Tuning the volume per atom of InTe (rock salt) by strain along [110] under uniaxial stress

At what strain along [110] under uniaxial stress would the volume per atom of InTe (rock salt) reach 30.051 Å³, within 0.020 Å³? Calculations with r2SCAN in VASP were used to find out. Only a fixed set of settings was available for the simulations: -2, -1, 0, +1 and +2 %.

The initial run was made at 0 % and gave 30.248 Å³.
The value so far was too high. Since stretching a crystal usually gives it more volume, the next run used −2 %, which gave 30.047 Å³.
That settled it. The result lay within the tolerance, and two runs had been enough.